Finding the right biaxial strain in the (0001) plane for the minimum direct gap of ScInN2 (P3m1)

The goal is to find the biaxial strain in the (0001) plane at which the minimum direct gap of ScInN2 (P3m1) comes to 1.50 eV, give or take 0.01 eV. The tool for this is PBE, run in Quantum ESPRESSO. The atomic positions and cells come from an earlier relaxation with PBEsol. Runs were possible at a fixed set of values, namely -1, 0, +1 and +2 %.

The first run, at 0 %, gives 1.48 eV. The result lies below the target. A second run, at −1 %, is needed to find the direction. It yields 1.50 eV. That counts as a match for 1.50 eV. The search stops after two runs.